Which of the 14 crystals of space group P4/nmm has a maximum zone-centre phonon frequency without LO shift of 291.4 cm⁻¹, give or take 20.0 cm⁻¹? I checked one candidate at a time with PET-MAD-S 1.6 calculations in UPET 0.3.1. Each candidate's mean atomic mass was known in advance:

| candidate | mean atomic mass (u) |
|---|---|
| NaCdSi | 54 |
| ScInN2 | 47 |
| NbAlC | 44 |
| AlMoN | 46 |
| NaSiSn | 57 |
| InAgSe2 | 95 |
| SrAgSeBr | 89 |
| SrSiN2 | 36 |
| CsKAgSbCl6 | 61 |
| VPdGe | 77 |
| HfTiN2 | 64 |
| ZrPdPb2 | 153 |
| RuSiGe | 67 |
| WSe3 | 105 |

The guide here was a trend from earlier results for crystals of space group P4/nmm, in which a higher mean atomic mass mostly comes with a lower maximum zone-centre phonon frequency without LO shift.

1. The first candidate was RuSiGe, and its maximum zone-centre phonon frequency without LO shift came out as 416.8 cm⁻¹.
2. Since the result was too high, I moved to a crystal with a higher mean atomic mass, SrAgSeBr (89 u), and got 175.6 cm⁻¹.
3. The last two results, joined by a straight line, point to a mean atomic mass of about 78 u. Among those left, VPdGe is closest with 77 u. Its result was 301.9 cm⁻¹.

This one fits, and the search ended after three runs.